At what strain along [111] under uniaxial stress is the mean nearest-neighbour distance of TiN (rock salt) equal to 2.119 Å, within 0.001 Å? We answer with r2SCAN runs in the unnamed plane-wave code. We may compute the crystal at 0, +0.8, +1.6 and +2.4 % and at no other setting.

Run 1, at 0 %, gives 2.116 Å.

The value is too low. We know that stretching a crystal usually moves its atoms apart, so +0.8 % is the setting to try, and it yields 2.119 Å.

This matches 2.119 Å within the tolerance, which ends the search.